Finding a crystal with a given band gap among crystals that contain zinc

Which of 9 crystals that contain zinc has a band gap of 2.1 eV, within 0.1 eV? I calculate the band gap with HSE06@PBE in GPAW, one candidate at a time. I took the structures from an earlier relaxation with r2SCAN. The mean atomic mass of all candidates is known beforehand. It is given in the following table.

| candidate | mean atomic mass (u) |
|---|---|
| Zn3SiGe2N6 (C2/m) | 37.79 |
| MgZn6CdO8 (Cm) | 41.06 |
| HgZnTe2 (Cm) | 130.29 |
| MgZnO2 (P-6m2) | 30.42 |
| ZnO (rock salt) | 40.69 |
| NaZnCO3F (P-6m2) | 23.91 |
| Zn2CdO3 (R3) | 48.53 |
| ZnGeO3 (R-3) | 37.20 |
| Ba2ZnN2 (I4/mmm) | 73.61 |

The choice follows what earlier results show for crystals that contain zinc, namely that the band gap tends to fall as the mean atomic mass rises.

1. The search begins with ZnO. Its band gap is 2.7 eV.
2. That is too high, so I take a crystal with a higher mean atomic mass next: Zn2CdO3, whose mean atomic mass is 48.53 u. It gives 1.8 eV.
3. From the last two results, a linear estimate puts the target at a mean atomic mass of about 45.92 u. Among the remaining crystals, MgZn6CdO8 is closest with 41.06 u. It gives 2.5 eV.

No untried candidate has a mean atomic mass in the window from 41.06 u to 48.53 u, which is where the results and the search rule point. I therefore end the search after three runs. The nearest value came from Zn2CdO3: 1.8 eV.